The aim of this search is to find which of 13 crystals of space group R-3c that contain oxygen has a density of 5.8 g/cm³, within 0.1 g/cm³. The density is calculated for one candidate at a time with AM05 in SIESTA. For all candidates the mean atomic mass is available in advance. The values are as follows.

| candidate | mean atomic mass (u) |
|---|---|
| InBO3 | 34.73 |
| CaNbO3 | 36.20 |
| LaAlO3 | 42.78 |
| YAlO3 | 32.78 |
| SrNbO3 | 45.70 |
| In2O3 | 55.53 |
| LuBO3 | 46.76 |
| LaNiO3 | 49.12 |
| GaBO3 | 25.71 |
| Ti2O3 | 28.75 |
| TaAgO3 | 67.36 |
| TiBO3 | 21.33 |
| ScAlO3 | 23.99 |

For crystals of space group R-3c that contain oxygen, a higher mean atomic mass has mostly been accompanied by a higher density in earlier results. This relation is used to direct the search.

The first candidate is In2O3, whose density comes out as 7.0 g/cm³. As the value is too high, the search moved to a lower mean atomic mass, taking SrNbO3 (45.70 u). The outcome was 5.8 g/cm³. This crystal is therefore the one sought, and the search is concluded after two runs.